Calculations with PBE in GPAW were used to determine the pressure at which the density of AlCo2CuO4 (C2/m) reaches 5.82 g/cm³, within 0.02 g/cm³. No settings other than 0, 3, 6 and 12 GPa were considered in the calculations.

The search is started at 0 GPa, where 5.46 g/cm³ is obtained.

The next run used 6 GPa, which gave 5.65 g/cm³. This setting was chosen on the side indicated by physics, since pressure raises the density and the preceding value was too low.

By a linear estimate from the last two runs, the target lies at about 11.4 GPa. The run is made at the nearest available setting, 12 GPa, and gives 5.81 g/cm³.

This value lies within the tolerance, so the search was concluded after three runs.